The question is at which share of Nb replaced by W the lattice parameter a of NbVC (P3m1) reaches 3.0026 Å, within 0.0020 Å. We answer it with r2SCAN calculations in GPAW 26.7.0. Keep in mind that calculations are possible at 0, 33.3, 66.7 and 100 % and at no other settings.

We begin with 100 %, which yields 2.9726 Å. The first run used a setting at one end of the available range, and its result came out too low. Only settings on one side are left to try, so the next run uses 66.7 %. It gives 2.9876 Å. Drawing a straight line through the last two results, we expect the target near 33 %. The closest setting we can use is 33.3 %. It gives 3.0031 Å. That is close enough to the target, and no further run is needed.